Question: at which share of Nb replaced by W does the density of NbC (rock salt) reach 11.494 g/cm³, within 0.400 g/cm³? Calculations with PET-MAD-S 1.6 in UPET answer it. Only the settings 0, 25, 50, 75 and 100 % are available for runs.

A first run at 0 % yields 7.647 g/cm³.

Since the first run sat at one end of the range and came out too low, only the settings on the opposite side are left. 25 % is next and gives 9.559 g/cm³.

Drawing a straight line through the last two results puts the target near 50 %. The run at 50 %, the nearest setting, gives 11.539 g/cm³.

That is within the tolerance. The search stops here, after three runs.